Candidates among crystals that contain germanium with a prescribed effective electron mass

Which of 10 crystals that contain germanium has an effective electron mass of 0.43 mₑ, within 0.03 mₑ? The effective electron mass is calculated for one candidate at a time, with optB88-vdW in SIESTA 5.4.2. All calculations were performed on structures previously relaxed with r2SCAN. The following table lists the candidates together with their band gap, taken from earlier calculations.

```
candidate                  band gap (eV)
Si2GeSnO8 (P3)                       3.6
TiSi2GeO8 (P3)                       4.3
HfGeO3 (cubic perovskite)            1.5
SiGe2Sn3O12 (P2)                     2.3
Si2GeSn3O12 (P2)                     2.5
ZrSi2GeO8 (P3)                       4.8
Si5GeN8 (I-4)                        3.7
HfSi2GeO8 (P3)                       4.8
HfIn4Si2GeO14 (Cm)                   2.4
HfGe3O8 (P-42m)                      1.8
```

In the earlier results for crystals that contain germanium, the effective electron mass was mostly larger for crystals whose band gap is larger. This trend guided the order in which candidates were examined.

1. The first candidate is HfSi2GeO8, and its effective electron mass comes out as 0.92 mₑ.
2. With the result too high, TiSi2GeO8 is taken next, as its band gap of 4.3 eV is smaller. It gives 3.06 mₑ.
3. For TiSi2GeO8, the value moves away from the target, which shows that the band gap is not the only factor. The search is continued nonetheless. Since the value is too high, a candidate with a smaller band gap is chosen. HfGeO3 (1.5 eV) gives 0.29 mₑ.
4. The straight line through the two latest results indicates a band gap of about 1.6 eV. Among those left, HfGe3O8, at 1.8 eV, is nearest. It yields 0.30 mₑ.
5. The last value lies below the target. Moving to a larger band gap, SiGe2Sn3O12 (2.3 eV) is calculated, and 0.44 mₑ is obtained.

The target of 0.43 mₑ is matched within the tolerance by this crystal, and the search was closed after five runs.